**Pressure needed for a given density in AlRu (CsCl type)**

This entry records a search for the pressure at which AlRu (CsCl type) attains a density of 8.00 g/cm³ to within 0.03 g/cm³, using PBE in the unnamed code. For this question the available runs cover -2, -1, 0, 0.9, 2.1, 4.5, 9, 15, 22.5 and 30 GPa only.

The opening run is made at -2 GPa and comes out at 7.77 g/cm³. So far the result is too low. It is known that pressure raises the density, so 0.9 GPa is the natural next step, and it gives 7.88 g/cm³.

By a linear estimate from the last two runs, the target should lie near 4.06 GPa. Using the closest available setting, 4.5 GPa, gives 8.01 g/cm³. This result lies within the tolerance, and the search ends.